Among 9 films with (110) faces that contain sulfur, we look for one with an ionisation energy of 5.3 eV, within 0.1 eV. Each candidate is calculated in turn, using PBE in GPAW. We already have the mean nearest-neighbour distance for each candidate from previous calculations:

| candidate | crystal structure | film | mean nearest-neighbour distance (Å) |
|---|---|---|---|
| BeS(110) | zinc blende | 5.2 Å | 2.053 |
| SrS(110) | rock salt | 16.9 Å | 2.960 |
| PbS(110) | rock salt | 8.5 Å | 2.750 |
| BaS(110) | rock salt | 11.4 Å | 3.113 |
| TiSnS4(110) | Imma | 10.2 Å | 2.396 |
| AgGaS2(110) | I-42d | 8.2 Å | 2.333 |
| MgSnPb4S6(110) | P2/m | 7.2 Å | 2.602 |
| Li2S(110) | antifluorite | 6.0 Å | 2.416 |
| LiPS3(110) | C2/m | 11.3 Å | 2.127 |

We choose with a rule drawn from earlier results for films with (110) faces that contain sulfur: a larger mean nearest-neighbour distance mostly means a lower ionisation energy. The first candidate is BaS(110), with an ionisation energy of 3.7 eV. To bring the value up, we pick MgSnPb4S6(110), whose mean nearest-neighbour distance of 2.602 Å is smaller. This yields 5.1 eV. A linear estimate based on the last two results suggests a mean nearest-neighbour distance of about 2.529 Å. We therefore calculate Li2S(110), whose mean nearest-neighbour distance of 2.416 Å is the nearest remaining, and find 5.3 eV. The search is therefore over: this crystal meets the requirement.